We sought the biaxial strain in the (001) plane at which the density of BaSrTi2O6 (Amm2) reached 5.44 g/cm³ to within 0.02 g/cm³, using r2SCAN calculations in the unnamed code. Only the settings -2.4, -1.2, 0, +1.2 and +2.4 % were accessible to the calculations.

The search began at 0 %, with a result of 5.55 g/cm³. So far the value had been too high. As stretching a crystal usually lowers its density, the search continued at +1.2 %, where the result was 5.45 g/cm³. That result lay close enough to the target of 5.44 g/cm³, so no further runs were made.